**Finding the pressure that gives HfSnPb2O6 (P4/mmm) a chosen mean nearest-neighbour distance**

This search uses PBE in VASP 6.6.1 to find the pressure at which HfSnPb2O6 (P4/mmm) reaches a mean nearest-neighbour distance of 2.221 Å within 0.002 Å. Keep in mind that the search is limited to the settings 0, 2.5, 5 and 10 GPa, because runs can only be carried out at these.

To start, we try 0 GPa, which gives 2.233 Å.

The result so far is too high. Since pressure usually brings the atoms closer together, the next setting should lie on the side that corrects this, so we ran 2.5 GPa, which gave 2.221 Å.

This result meets the target within the tolerance, so we stopped the search at this point.